### Screening of crystals that contain zinc by elastic constant C33

Task: among 11 crystals that contain zinc, find one with an elastic constant C33 of 144.74 GPa ± 3.00 GPa. Candidates are calculated one by one with PBEsol in the unnamed code. The formation energy of each candidate, taken from earlier calculations, is listed below.

```
candidate,structure,formation energy (eV/atom)
ZnCu2PbS4,I-42m,-0.39
Zn3CdSeS3,P3m1,-0.72
ZnCd5SeS5,P31m,-0.65
SrZnSn2O6,R3,-1.91
ZnGeSb2,I-42d,0.03
Mg3Zn2O5,R-3m,-2.21
SrZnCuGe2,I-4m2,-0.42
Zn2AlCuS4,I-42m,-0.84
Zn3CdSeS3,R3m,-0.73
Zn3Te2Se,P3m1,-0.47
ZnCuS2,P3m1,-0.49
```

Earlier results for crystals that contain zinc show that those with a higher formation energy mostly have a lower elastic constant C33. This trend, which holds for crystals that contain zinc, was used to guide the choice.

1. Starting with Mg3Zn2O5, an elastic constant C33 of 326.48 GPa is obtained.
2. Above target, hence a candidate with a higher formation energy: ZnCu2PbS4 (formation energy −0.39 eV/atom) gives 91.69 GPa.
3. Linear estimate: formation energy about −0.80 eV/atom. The closest remaining candidate is Zn2AlCuS4, at −0.84 eV/atom. Result: 114.70 GPa.
4. The value falls short of the target. A lower formation energy is chosen, that of SrZnSn2O6 (−1.91 eV/atom), giving 145.05 GPa.

This result meets the target of 144.74 GPa, so the crystal sought has been found, after four runs.